Problem: find the pressure at which the lattice parameter c of ZrPCl (P-4m2) reaches 6.3808 Å within 0.0030 Å. The lattice parameter c is calculated with vdW-DF-cx in SIESTA. Only the settings 0, 0.5, 1 and 2 GPa can be computed.

At 0 GPa the calculation yields 6.3985 Å. The setting 0.5 GPa is chosen next, since the value so far is too high and pressure usually shortens the lattice parameters. The calculation at 0.5 GPa gives 6.3818 Å. The tolerance is met, and no further runs are needed. The search took two runs.